# Tuning the surface energy of TiTaC2 (P4/mmm) by thickness of a film with (110) faces

At what thickness of a film with (110) faces is the surface energy of TiTaC2 (P4/mmm) equal to 1.776 J/m², within 0.002 J/m²? PET-MAD-S 1.6 calculations in UPET give the answer. The available settings are 4.4, 6.6, 8.8 and 10.9 Å, and no others can be run.

First run: 10.9 Å, result 1.773 J/m². Starting at the extreme setting left a value that is too low. Every remaining setting lies on one side. The next run uses 6.6 Å and gives 1.850 J/m². Since the target falls between 6.6 Å and 10.9 Å, a run at 8.8 Å follows. It gives 1.777 J/m². Close enough to the target. Search finished after three runs.